## Finding the biaxial strain in the (110) plane that gives CaO (rock salt) a wanted volume per atom

At which biaxial strain in the (110) plane does the volume per atom of CaO (rock salt) reach 13.34 Å³, within 0.04 Å³? This is answered with rVV10 calculations in the unnamed code. Possible runs are restricted to the settings -3.6, -2.4, -1.2 and 0 %.

The first run, at -1.2 %, gives 13.81 Å³. So far the result is too high. From physics we know that stretching a crystal usually gives it more volume. Following that, the next run is at -2.4 %, which gives 13.58 Å³. A straight line through the last two runs reaches the target at about -3.7 %. The nearest available setting is -3.6 %, which gives 13.35 Å³. The result falls within the tolerance. No further runs are needed.